**Thickness of a film with (110) faces as a control on the density of states near the Fermi level of MoSi2 (I4/mmm)**

We sought the thickness of a film with (110) faces at which the density of states near the Fermi level of MoSi2 (I4/mmm) reached 0.392 states/eV per atom to within 0.020 states/eV per atom, using PBE calculations in VASP 6.6.1. Only the settings 4.6, 6.8, 9.1 and 11.4 Å were accessible to the calculations.

We started at 6.8 Å, which gave 0.547 states/eV per atom. As the value was too high and the direction unclear, we made a second run at 4.6 Å. The result was 0.713 states/eV per atom. The last step went the wrong way, so the next run was at 9.1 Å, on the other side. It gave 0.443 states/eV per atom. Moving further in the same direction, we ran at 11.4 Å and obtained 0.385 states/eV per atom. This met the target of 0.392 states/eV per atom within the tolerance after four runs in total.